## Reaching a target volume per atom for Ga3AsPN (P3m1) by varying the biaxial strain in the (11-20) plane

We look for the biaxial strain in the (11-20) plane that brings the volume per atom of Ga3AsPN (P3m1) to 17.70 Å³, with a tolerance of 0.04 Å³. The calculations use PBEsol as implemented in CP2K 2026.2. Runs are only possible at the following settings: -2.4, -1.2, 0 and +1.2 %.

Our first run is at 0 % and gives 18.20 Å³. So far the value is too high. Since stretching a crystal usually gives it more volume, the next run moves to the side that this points to, with -2.4 %, and gives 17.69 Å³. With the result inside the tolerance around the target of 17.70 Å³, the search is complete. Between the runs, an interpolation suggests that 17.70 Å³ is reached exactly at about -2.35 %.